**Finding the pressure that gives LaAgSeO (I4_1md) its target mean nearest-neighbour distance**

At which pressure does the mean nearest-neighbour distance of LaAgSeO (I4_1md) come to 2.3461 Å, within 0.0010 Å? We answer this with PBEsol runs in Quantum ESPRESSO. The only settings we can calculate are 0, 2, 4 and 6 GPa.

At 0 GPa the calculation returns 2.3531 Å. The value so far is too high. Since pressure usually brings the atoms closer together, the next run moves to 2 GPa, which gives 2.3510 Å. From the last two runs a straight line gives roughly 6.7 GPa. We take 6 GPa as the nearest setting. Result: 2.3428 Å. Drawing a straight line through the last two points puts the target near 4.4 GPa. At 4 GPa, the nearest option, we obtain 2.3491 Å. The target of 2.3461 Å lies between the results for 4 GPa and 6 GPa, which are neighbouring settings, but neither result falls within the tolerance. The closest is 4 GPa, with 2.3491 Å. A straight line between the two results reaches the target at about 5.0 GPa. The search ends without a match.